The target is an electron affinity of 4.20 eV, with a tolerance of 0.10 eV. We compute candidates from 12 films with (110) faces one after the other, using r2SCAN in GPAW. We take the band gap of each candidate from earlier calculations and collect it in the table below.

| candidate | crystal structure | film | band gap (eV) |
|---|---|---|---|
| LaSO(110) | Cmce | 10.7 Å | 2.19 |
| LuPO4(110) | I4_1/amd | 9.6 Å | 5.33 |
| SrC2(110) | I4/mmm | 5.8 Å | 2.35 |
| AlSb(110) | – | 9 Å, Sb at the surface | 1.05 |
| TiSnS4(110) | Imma | 5.0 Å | 1.18 |
| BeS(110) | zinc blende | 20.7 Å | 3.35 |
| TaAlO4(110) | I4_1md | 9.2 Å | 3.56 |
| Zn2CdS3(110) | Cmc2_1 | 11.7 Å | 2.59 |
| Nb2O5(110) | C2/m | 3.7 Å | 3.02 |
| TaRhO4(110) | I4_1md | 9.5 Å | 0.80 |
| AlAs(110) | – | 12 Å, As at the surface | 1.39 |
| GaAs(110) | zinc blende | 12.1 Å | 1.22 |

Among films with (110) faces, a larger band gap has mostly gone together with a smaller electron affinity in earlier results, and the search makes use of this. We start with Nb2O5(110). The calculation gives 4.05 eV. Too low. Next comes Zn2CdS3(110), with a smaller band gap of 2.59 eV. We obtain 3.69 eV. With Zn2CdS3(110) we move away from the target despite its band gap. We keep searching. Since the result is too low, we go to a smaller band gap: LaSO(110), at 2.19 eV, gives 1.62 eV. The rule of thumb fails for LaSO(110), so more than the band gap matters here. We go on with the search. To raise the result, we pick TaRhO4(110), whose band gap is smaller at 0.80 eV. The calculation gives 5.93 eV. Drawing a straight line through the last two results, we expect the target at a band gap of about 1.36 eV. The nearest candidate left is AlAs(110) (1.39 eV), which yields 4.24 eV. This crystal is the one the search looks for, and the search ends after five runs.